The aim here is to find the share of O replaced by S at which the lattice parameter a of MgZnCdO3 (Cmc2_1) comes to 3.4765 Å, within 0.0300 Å. Each step is a PBE calculation run in VASP. Since calculations could be done at 0, 16.7, 66.7, 83.3 and 100 % only, the question must be answered among these values.

At 0 %, the starting point, the result is 3.4009 Å. Starting from the end of the range gave a value that was too low. That leaves settings on one side only. With 66.7 % the result is 3.8109 Å. The linear estimate from the last two runs is about 12 %. The nearest setting we can use is 16.7 %, giving 3.4895 Å. Since this is within the tolerance of the target value, the search is complete after three runs.